At which number of layers does the minimum direct gap of WMoSe3S (Pmn2_1) reach 1.29 eV, within 0.04 eV? LDA calculations in SIESTA 5.4.2 answer this. The geometries were relaxed with PBE+D3(BJ) prior to these calculations. The answer is limited to the computed settings, which are 1, 2, 3 and 4 layers.

The search begins at 1 layer with a result of 1.58 eV.

Because the first run, at the end of the range, gave too high a value, all remaining candidates lie on one side. The next is 2 layers, with a result of 1.30 eV. This is within the tolerance of the target, and the search ends after two runs.